Among 13 films with (100) faces that contain oxygen, I looked for one with an ionisation energy of 5.496 eV to within 0.100 eV, running PBEsol in VASP on one candidate after the other. For each candidate, the band gap from earlier calculations is as follows.

| candidate | crystal structure | film | band gap (eV) |
|---|---|---|---|
| Hf2Ti2TeO7(100) | – | 12 Å, Te at the surface | 0.5 |
| Hf5S2O8(100) | – | 12 Å, S at the surface | 1.4 |
| HfTiO4(100) | – | 12 Å, O at the surface | 3.5 |
| YAlO3(100) | Pnma | 10.7 Å | 3.6 |
| AlGaO3(100) | C2/m | 5.8 Å | 3.1 |
| YCrO3(100) | Pnma | 11.0 Å | 0.4 |
| CsRbO2(100) | Imm2 | 8.4 Å | 1.0 |
| TiO2(100) | I4_1/amd | 5.7 Å | 2.2 |
| GeSnO4(100) | Pmn2_1 | 4.6 Å | 0.2 |
| ZnO(100) | P4_2/mnm | 8.3 Å | 1.1 |
| LiInO2(100) | I4_1/amd | 4.3 Å | 1.9 |
| GaCuO2(100) | Pna2_1 | 13.3 Å | 0.2 |
| IrWO4(100) | P-42_1m | 9.2 Å | 0.2 |

Earlier results for films with (100) faces that contain oxygen show that those with a larger band gap mostly have a higher ionisation energy. That guides the choice of the next candidate. I started with CsRbO2(100) and got an ionisation energy of 1.951 eV. That is too low, so the next pick has a larger band gap: YAlO3(100), with 3.6 eV. It gives 6.340 eV. Drawing a straight line through the last two results gives a band gap of roughly 3.1 eV. The closest remaining match is AlGaO3(100) at 3.1 eV, with a result of 6.861 eV. The result for AlGaO3(100) moved away from the target, against the rule of thumb, so the band gap is not all that matters here. The search goes on. To bring the value down, the next candidate has a smaller band gap: LiInO2(100) (1.9 eV). The result is 5.550 eV. That is within the tolerance, so this crystal is the one being looked for.